At what biaxial strain in the (0001) plane does the in-plane stress of LiTaO3 (R3c) come to 1.8 GPa, within 0.2 GPa? This is settled by calculations with PBE in VASP. No settings other than -1, -0.5, +0.5 and +1 % were accessible to the calculations.

The initial run at -1 % yields -2.4 GPa. The result is too low, and because more stretching needs more tensile stress, the search moves to +0.5 %, where the value is 1.1 GPa. A linear estimate from the last two runs puts the target near +0.80 %. The closest setting available is +1 %, which gives 2.2 GPa. The search ends without a match. The settings +0.5 % and +1 % are neighbours whose results bracket the target of 1.8 GPa, though both miss the tolerance. The closest result is that of +1 %, at 2.2 GPa, and a linear estimate puts the target at about +0.82 %.